Which of 9 crystals that contain selenium has a transverse speed of sound of 2.29 km/s, within 0.03 km/s? The transverse speed of sound is calculated with MACE-MPA-0 in MACE 0.3.16, one candidate at a time. Earlier calculations give the volume per atom of each candidate:

```
candidate     structure  volume per atom (Å³)
CdHgTeSe           P3m1                 33.62
MgZn2Te2Se           Cm                 29.16
CuGe3TeSe3       P4/mmm                 22.24
AlGaIn2Se6        P-6m2                 25.25
Ga4Te2SeS            Pm                 28.92
Zn2Pb3SeS4          R3m                 25.91
SnPb2SeS2          P3m1                 27.49
Na10In2Se3S5         P1                 25.37
Sn4SeSO6            R3m                 17.40
```

For crystals that contain selenium, earlier results link a larger volume per atom to a lower transverse speed of sound in most cases. The choice of the next candidate follows this trend.

The calculation for AlGaIn2Se6 comes first and yields 1.61 km/s.

Since the value lies below the target, Sn4SeSO6 is chosen next for its smaller volume per atom of 17.40 Å³. It yields 2.55 km/s.

This is too high, so the next candidate has a larger volume per atom: CuGe3TeSe3, at 22.24 Å³. It gives 2.30 km/s.

The result lies within the tolerance, so this crystal is the one sought. The search took three runs.